### A minimum optical phonon frequency target and a screen of crystals of space group P6/mmm

Which of these 10 crystals of space group P6/mmm has a minimum optical phonon frequency of 431.20 cm⁻¹, give or take 20.00 cm⁻¹? One candidate at a time, LDA calculations in GPAW answer that.

Earlier calculations give the mean nearest-neighbour distance of every candidate, listed below.

| candidate | mean nearest-neighbour distance (Å) |
|---|---|
| LaGa2 | 2.7256 |
| TaB2 | 1.9812 |
| HfB2 | 2.0210 |
| LuB2 | 2.0856 |
| CaCu5 | 2.5078 |
| ScB2 | 2.0210 |
| SrCu5 | 2.5354 |
| InAg | 2.8242 |
| YGa2 | 2.6299 |
| InNi | 2.5723 |

The choice is guided by a trend seen in earlier results for crystals of space group P6/mmm: a larger mean nearest-neighbour distance mostly goes with a lower minimum optical phonon frequency.

The first candidate is SrCu5, and its minimum optical phonon frequency comes out as 84.57 cm⁻¹. With the last result too low, TaB2 follows (mean nearest-neighbour distance 1.9812 Å, which is smaller), and it gives 417.25 cm⁻¹. Close enough: this is the crystal that was wanted.